## Finding the share of Y replaced by In that gives YN (rock salt) the wanted volume per atom

We seek the share of Y replaced by In at which YN (rock salt) attains a volume per atom of 14.00 Å³ to within 0.08 Å³, determining it through rev-vdW-DF2 calculations in CP2K 2026.2. Only the settings 0, 25, 50, 75 and 100 % are accessible to the calculations, which restricts the comparison to these points.

Starting at 100 %, one obtains 13.13 Å³. A value that is too low at the very end of the range leaves only the settings on one side to be tried, and the search accordingly moved to 75 %, where the result was 13.61 Å³. On a linear estimate the target lies at about 55 %, and at 50 %, the nearest setting available, one obtains 14.04 Å³. This meets the target: at 50 % the result is 14.04 Å³, reached after three runs.